The question is which strain along [0001] under uniaxial stress gives Be2CdHgS4 (P3m1) a mean nearest-neighbour distance of 2.220 Å, allowing 0.001 Å. It is settled by PBEsol calculations in the unnamed code. The data cover the settings -1.5, -0.75, 0, +0.75 and +1.5 % and no others.

A first calculation at 0 % returns 2.230 Å. At this point the value is too high. From physics, stretching a crystal usually moves its atoms apart, so −0.75 % comes next, with a result of 2.225 Å.

On a straight line through the previous two results the target falls at about −1.50 %. Running at −1.5 %, the nearest setting, gives 2.220 Å. The search is complete after three runs, since the result lies within the tolerance.